Using PBE in VASP, I searched for the share of Zn replaced by Mg at which the mean nearest-neighbour distance of Zn5Cd3Se3S5 (Cm) equals 2.426 Å, within a tolerance of 0.004 Å. The calculations can only be carried out at 0, 20, 60, 80 and 100 %, so the answer is limited to these settings.

The starting point was 80 %, where the result was 2.483 Å. This value is too high. As one run does not show which way to go, I tried 20 % next, which gave 2.439 Å. A linear estimate based on the last two runs gives about 2 %, so I took the nearest available setting, 0 %. It gave 2.428 Å. As this is within the tolerance, no further runs were needed. The search took three runs in total.